The target was a lattice parameter c of 5.4400 Å, within 0.0040 Å, for Si7SnC8 (Cm), to be reached by choosing the pressure. The calculations were done with GFN1-xTB in tblite 0.8.0. The settings open to the runs were limited to 0, 3, 6 and 9 GPa.

The starting point was 0 GPa, where the value came out as 5.5186 Å. The value so far was too high. Since pressure usually shortens the lattice parameters, the next run used 6 GPa, which gave 5.4641 Å.

From the last two runs, a linear estimate placed the target near 8.7 GPa. The closest setting that could be used was 9 GPa, where the value was 5.4393 Å. The result matched the target of 5.4400 Å within the tolerance, and no further runs were made.

Every run mentioned above appears in the table below, in the order it was made.

| pressure (GPa) | c (Å) |
|---|---|
| 0 | 5.5186 |
| 6 | 5.4641 |
| 9 | 5.4393 |